The task is to find the biaxial strain in the (001) plane at which the volume per atom of Ga2CuO4 (spinel) reaches 10.565 Å³, within 0.020 Å³. Each run is a PBE calculation in VASP 6.6.1. The set of permitted settings is limited to -4.5, -3, -1.5 and 0 %.

At 0 %, the first run yields 10.800 Å³. The current value is too high. Since stretching a crystal usually gives it more volume, the next run uses -3 %, which gives 10.571 Å³. The search ends at -3 %, where the result of 10.571 Å³ is within the tolerance.